Using UPET 0.3.1 with PET-OMat-S, we change the biaxial strain in the (010) plane for Hf2Ti3B2C3 (Cm) until its in-plane stress lies within 0.50 GPa of 2.27 GPa. No setting other than -1, -0.5, +0.5 and +1 % can be run.

The run at +1 % comes first and returns 4.30 GPa.

So far the result is too high, and more stretching needs more tensile stress. The search therefore moves to -0.5 % and obtains -2.53 GPa.

A linear estimate based on the last two runs gives about +0.55 %. The closest setting available is +0.5 %, with 2.14 GPa.

The result is close enough to 2.27 GPa, and the search ends here.